The question is which biaxial strain in the (100) plane brings the density of In2Si2O7 (C2/m) to 4.87 g/cm³, within 0.01 g/cm³. Each run uses PET-OMAD-S in UPET. Available settings for runs: 0, +0.75, +1.5 and +2.25 %, and none in between.

Run one: +1.5 %, with 4.91 g/cm³. So far the result is too high, and stretching a crystal usually lowers its density. The search therefore moves to +2.25 %: 4.87 g/cm³. That is close enough to 4.87 g/cm³, within tolerance, so no further run is made.